Which of 13 crystals with the Heusler structure has a density of 11.30 g/cm³, within 0.20 g/cm³? Density is calculated one candidate at a time with MACE-MPA-0 in MACE 0.3.16. Mean atomic mass is known for all candidates and listed here:

```
candidate  mean atomic mass (u)
MnGaPt2                     129
MgAlRh2                      64
TbGaAg2                     111
LiPd2Sn                      85
MnInCo2                      72
Al2CoRu                      53
Ni2AuSn                     108
VNi2Sn                       72
TiBeCo2                      44
MnAlAu2                     119
YInAu2                      149
V2RuMo                       75
LiTaRu2                      98
```

The choice is guided by earlier results for crystals with the Heusler structure: where the mean atomic mass is higher, the density is mostly higher.

1. Run 1 is MnInCo2, with density at 8.75 g/cm³.
2. That is too low, so the next candidate has a higher mean atomic mass: Ni2AuSn, with 108 u. It gives 12.17 g/cm³.
3. The last two results, joined by a straight line, reach the target at a mean atomic mass of approximately 99 u. The next candidate is therefore LiTaRu2 (98 u), giving 11.26 g/cm³.

This crystal meets the target of 11.30 g/cm³ within tolerance. Search ends.